Sought is the biaxial strain in the (001) plane that brings the band gap of CaZnO2 (P-4m2) to 1.02 eV, to within 0.03 eV, as calculated with PBEsol in Quantum ESPRESSO. The setting must be one of -1.5, -0.75, 0, +0.75 and +1.5 %, as no other runs are possible.

Starting at 0 %, the result is 1.28 eV.

That is too high, and one run alone does not show which way to go, so a second run is made at -1.5 %. It gives 1.51 eV.

Next comes +1.5 %, the available setting nearest to +1.70 %, where a straight line through the last two runs reaches the target. It gives 1.00 eV.

That result is close enough to the target of 1.02 eV, and the search stops after three runs.